To see at which uniaxial strain along x MoP (CsCl type) attains a volume per atom of 13.83 Å³, within 0.03 Å³, we run a sequence of calculations with PBE in the unnamed code. We should keep in mind that runs can only be made at the following settings: -2.18, -0.57, 0 and +1.97 %.

A first run at 0 % yields 13.55 Å³. The value so far is too low. Since stretching a crystal usually gives it more volume, the next setting should lie on the side this indicates, and so we take +1.97 %, which gives 13.82 Å³. With this the target of 13.83 Å³ is reached within the tolerance, and the search ends after two runs.